We search for the biaxial strain in the (001) plane that brings the mean nearest-neighbour distance of Ga6SbAsP4 (Pm) to 2.3975 Å within 0.0020 Å, using MACE-MPA-0 in MACE. Runs are available at -3.6, -2.4, -1.2 and 0 % and at no other setting.

Our first run uses 0 % and returns 2.4110 Å. The value so far is too high. Since stretching a crystal usually moves its atoms apart, the search moves to -2.4 %, which gives 2.3865 Å. A straight line through the two latest points meets the target near -1.3 %. At -1.2 %, the closest available setting, we obtain 2.3986 Å. With this the search reaches 2.3975 Å within the tolerance and stops.